**Selecting the pressure for a given volume per atom in CdPbS2 (P3m1)**

This section seeks the pressure for which CdPbS2 (P3m1) attains a volume per atom of 29.30 Å³, allowing a deviation of 0.06 Å³. The volume per atom is calculated with r2SCAN using VASP. Runs were possible at 0, 0.5, 1 and 2 GPa only, and the discussion below is confined to these settings.

A first run is made at 0 GPa, yielding 29.95 Å³. At 1 GPa, the calculation gives 29.28 Å³. This setting was selected because the preceding value was too high and because pressure lowers the volume per atom. This lies within the tolerance, and the search therefore ends after two runs. An interpolation between the runs places the exact value of 29.30 Å³ at approximately 0.970 GPa.